## Determination of the biaxial strain in the (001) plane that gives CsCaF3 (cubic perovskite) a specified minimum direct gap

Calculations with PBEsol in VASP are used to find the biaxial strain in the (001) plane that brings the minimum direct gap of CsCaF3 (cubic perovskite) to 6.858 eV within 0.020 eV. Only the following settings can be evaluated: -2, -1, 0, +1 and +2 %.

The starting point is 0 %. The result there is 7.073 eV. The result lies above the target. To establish the direction, a second run is carried out at -2 %, which yields 7.220 eV. From a straight line through the previous two points, the target should be reached at roughly +2.9 %. The next run, at +2 %, gives 6.871 eV. This is within the tolerance of the target, and the search ends.